# CuBiO2 (Immm): density against biaxial strain in the (010) plane

Task: find the biaxial strain in the (010) plane at which CuBiO2 (Immm) has a density of 8.03 g/cm³, within 0.01 g/cm³. The runs use PET-MAD-S 1.6 in UPET 0.3.1. The choice of setting is limited to -2.25, -1.5, -0.75 and 0 %.

Start at 0 %. The result is 7.76 g/cm³. The result is too low. Recall that stretching a crystal usually lowers its density. We therefore try -0.75 % and get 7.85 g/cm³. From the last two runs, a straight line puts the target at about -2.25 %. The nearest setting is -2.25 %. There we get 8.03 g/cm³. The result is close enough to 8.03 g/cm³. The search ends after three runs.